Required strain along [111] under uniaxial stress for a target volume per atom in ZnS (zinc blende)

Task: find the strain along [111] under uniaxial stress at which the volume per atom of ZnS (zinc blende) reaches 20.086 Å³, within 0.010 Å³. Calculations use PW91 in Quantum ESPRESSO. The run grid is fixed at -2.4, -1.6, -0.8 and 0 %. Points between these settings cannot be run.

We begin at -2.4 % and get 19.908 Å³.

The last result was too low. The next step follows because stretching a crystal usually gives it more volume. It is -1.6 %, which gives 20.000 Å³.

By a straight line through the last two results, the target lies at about -0.85 %. Closest setting: -0.8 %. It gives 20.087 Å³.

The target was 20.086 Å³. This result is within the tolerance, so the search stops.

Run log, in chronological order:

| strain (%) | volume per atom (Å³) |
|---|---|
| -2.4 | 19.908 |
| -1.6 | 20.000 |
| -0.8 | 20.087 |